# Looking for the right elastic constant C12 among elemental crystals

We are looking for a crystal with an elastic constant C12 of 147.36 GPa, within 9.00 GPa, among 14 elemental crystals. The elastic constant C12 of each candidate is calculated with MACE-MPA-0 in MACE 0.3.16, one by one. The table below collects the volume per atom of each candidate, taken from earlier calculations.

<table>
<tr><th>candidate</th><th>structure</th><th>volume per atom (Å³)</th></tr>
<tr><td>Be</td><td>hcp</td><td>7.759</td></tr>
<tr><td>Li</td><td>bcc</td><td>20.172</td></tr>
<tr><td>Ga</td><td>fcc</td><td>18.792</td></tr>
<tr><td>Li</td><td>fcc</td><td>19.995</td></tr>
<tr><td>C</td><td>diamond</td><td>5.725</td></tr>
<tr><td>Rh</td><td>fcc</td><td>14.149</td></tr>
<tr><td>Cu</td><td>hcp</td><td>12.045</td></tr>
<tr><td>Sb</td><td>Pm-3m</td><td>29.967</td></tr>
<tr><td>Co</td><td>hcp</td><td>10.869</td></tr>
<tr><td>Ru</td><td>bcc</td><td>14.458</td></tr>
<tr><td>Fe</td><td>bcc</td><td>11.902</td></tr>
<tr><td>Ta</td><td>bcc</td><td>18.274</td></tr>
<tr><td>Hf</td><td>fcc</td><td>22.235</td></tr>
<tr><td>V</td><td>bcc</td><td>13.223</td></tr>
</table>

For elemental crystals, earlier results show that volume per atom and elastic constant C12 tend to move in opposite directions: a larger volume per atom mostly means a lower elastic constant C12. We use this to pick the next candidate.

We start with Cu, which comes out at 117.82 GPa. That falls short of the target, which points to a smaller volume per atom. The choice is Co, with a volume per atom of 10.869 Å³, and it comes out at 152.88 GPa. That matches the target of 147.36 GPa, so this crystal is the one the search was after.